Looking for the share of Te replaced by As that gives ZnTe (zinc blende) a lattice parameter a of 6.16 Å (within 0.01 Å). Using MACE-MPA-0 in MACE 0.3.16. The available settings are 0, 6.25, 12.5 and 25 %. Nothing in between can be run.

At 25 % the value is 6.13 Å. Too low at the first run, which sat at the edge of the settings. So we can only go one way. The next run uses 6.25 %. Result: 6.19 Å. By a straight line through the last two points, the target lies at about 15.6 %. The run at 12.5 %, the closest setting available, gives 6.17 Å. That is within the tolerance. We stop here.